The aim is the biaxial strain in the (001) plane that brings the volume per atom of Si4Sn (I-4m2) to 23.887 Å³ within 0.040 Å³. The calculations use GFN1-xTB in tblite. Calculations are available only at -2, -1, 0, +1 and +2 %.

The first run, at 0 %, gives 23.690 Å³. The value so far is too low. Since stretching a crystal usually gives it more volume, the next run used +2 %, which gave 24.118 Å³. A straight line through the last two runs reaches the target at about +0.9 %. The nearest available setting, +1 %, gives 23.907 Å³. The result meets the target of 23.887 Å³ within the tolerance, ending the search after three runs.